### The band gap of Si3Ge3N8 (Pm) as a function of the biaxial strain in the (001) plane

The question here is at which biaxial strain in the (001) plane the band gap of Si3Ge3N8 (Pm) comes to 4.88 eV, to within 0.03 eV. Calculations with PBE0@PBE in GPAW are used to find it. The crystal structures were not relaxed with the same method. That step had already been done with PBE. We are restricted here to a fixed set of settings, namely -2.4, -1.2, 0, +1.2 and +2.4 %.

We start with 0 % and obtain 5.30 eV. We are too high so far, but one point alone does not show the direction. A run at -1.2 % gives 5.45 eV. By a linear estimate through the last two runs, the target lies near +3.4 %. The run at +2.4 %, the nearest available setting, gives 4.89 eV. With this, the target of 4.88 eV is met within the tolerance, and we stop.